### Finding the pressure that gives Be (hcp) a chosen basal-plane Drude plasma energy

At which pressure does the basal-plane Drude plasma energy of Be (hcp) reach 6.33 eV, within 0.01 eV? Calculations with PBE+D3 in VASP 6.6.1 answer this. Calculations can be run only at the settings 0, 2.5, 5 and 10 GPa, so the answer has to be taken from among these values.

The result of the first run, at 0 GPa, is 6.18 eV. The search began at the edge of the available settings, where the result came out too low. This leaves one direction open, and the run with 2.5 GPa gives 6.23 eV.

The last step went the right way but not far enough, so the next run is at 5 GPa, further on. It gives 6.27 eV. A straight line through the last two runs reaches the target at about 8.8 GPa. The nearest available setting is 10 GPa, which gives 6.33 eV. This is close enough to the target to fall within the tolerance, and the search finishes with four runs.